The aim is a mean nearest-neighbour distance of 2.194 Å (tolerance 0.003 Å) for Ba2LaSbO6 (C2/m), to be reached by varying the pressure. Calculations use PW91 in SIESTA 5.4.2. Runs can be carried out only at 0, 3, 6 and 12 GPa, with no intermediate settings.

At 0 GPa, the initial calculation yields 2.229 Å.

6 GPa is chosen next because the value is too high and pressure usually brings the atoms closer together. This run gives 2.194 Å. This lies within the tolerance, and the search ends after two runs.